In this example we wanted to know at which pressure the mean nearest-neighbour distance of InBPN (P3m1) reached 1.787 Å, within 0.002 Å. We answered this with PBEsol calculations in VASP. We could only run calculations at 0, 4, 8 and 12 GPa, so we limited the search to these settings.

At 0 GPa, the first calculation gave 1.815 Å. We were too high at this stage. Since pressure usually brings the atoms closer together, we moved to 4 GPa, on the side that should correct this. That run gave 1.803 Å. A linear estimate from the last two runs put the target near 9.3 GPa. We used 8 GPa, the closest setting we could take, and obtained 1.791 Å. The last step went the right way but not far enough. We moved further, to 12 GPa, and got 1.781 Å. The search ended without a setting that worked. The target of 1.787 Å lay between the results for 8 GPa and 12 GPa, which were neighbours among the available settings, but neither result was within the tolerance. The closer one was 8 GPa, with 1.791 Å. A straight line between the two results reached the target at about 9.6 GPa.